To find a crystal with a band gap of 2.772 eV, within 0.200 eV, among 14 crystals that contain hafnium, the candidates are calculated successively with r2SCAN+rVV10 in VASP 6.6.1. Relaxation of the crystal structures was carried out in advance with PBE.

The following table lists the candidates together with their known mean atomic mass.

```
candidate,structure,mean atomic mass (u)
Hf3W4Si5,Cm,117.6
Hf2Ti3O10,R-3m,44.0
Sr2ZrHfO6,P2_1/c,54.1
Hf2CN,P4/mmm,95.7
Ba2SrHf3O9,P-3m1,69.4
Zr3HfS8,P-43m,59.1
ZrHfSi2O8,I-4m2,37.8
KHf2BiO6,Pmm2,70.1
HfTa3C2N2,P3m1,96.7
Li6Hf2S7,C2/c,41.5
BaSrHfNbO6,F-43m,59.2
Hf3TiO8,P-4m2,59.3
HfSiGe,Fdd2,93.1
HfO2,Pca2_1,70.2
```

For crystals that contain hafnium, earlier results suggest that a higher mean atomic mass usually accompanies a smaller band gap, and the candidates are chosen with this in mind. The search begins with Hf2CN, whose band gap is calculated to be 0.000 eV. Being too low, this value points to a crystal with a lower mean atomic mass. Hf3TiO8, with 59.3 u, is calculated next and gives 2.651 eV. This identifies the crystal sought, and the search concludes after two runs.